Finding the biaxial strain in the (100) plane that gives CoNiB (Aem2) a chosen density

We look for the biaxial strain in the (100) plane that brings the density of CoNiB (Aem2) to 8.12 g/cm³ within 0.01 g/cm³, using PET-OMat-S in UPET 0.3.1. The set of possible settings consists of -1.5, -0.75, 0 and +0.75 % and nothing in between.

The search begins at -0.75 %, which gives 8.27 g/cm³. We know that stretching a crystal usually lowers its density. With the current value too high, this points to 0 %, which yields 8.19 g/cm³. A linear estimate puts the target at about +0.66 %. The closest available setting is +0.75 %, which yields 8.12 g/cm³. This matches the target 8.12 g/cm³ within the tolerance, so no further run is needed. The search uses three runs.